## Tuning the volume per atom of Na2Te (antifluorite) by pressure

This search determines the pressure that gives Na2Te (antifluorite) a volume per atom of 26.05 Å³ within 0.20 Å³. Each run is an LDA calculation in SIESTA 5.4.2. No runs can be made at settings other than 0, 1.5, 3, 4.5 and 6 GPa.

A first run at 0 GPa yields 30.15 Å³. The value so far is too high. Since pressure lowers the volume per atom, the next setting is 3 GPa, which gives 27.20 Å³. The linear estimate from the last two runs is about 4.2 GPa. The closest setting that can be run is 4.5 GPa, and it gives 26.15 Å³. This is within the tolerance, and the search ends here.